The aim is to determine the share of Ag replaced by Li at which the mean nearest-neighbour distance of AgBr (rock salt) reaches 2.8523 Å to within 0.0070 Å. The question is addressed through calculations with r2SCAN+D3(BJ) in VASP 6.6.1. Runs were possible at 0, 25, 75 and 100 % only, and the discussion below is confined to these settings.

A first run is made at 100 %, yielding 2.6999 Å.

With the initial run placed at the end of the range and its result lying below the target, every remaining candidate setting lies on a single side. Of these, 25 % is taken next, and it gives 2.8497 Å.

This is sufficiently close to the target value of 2.8523 Å, and the search ends here.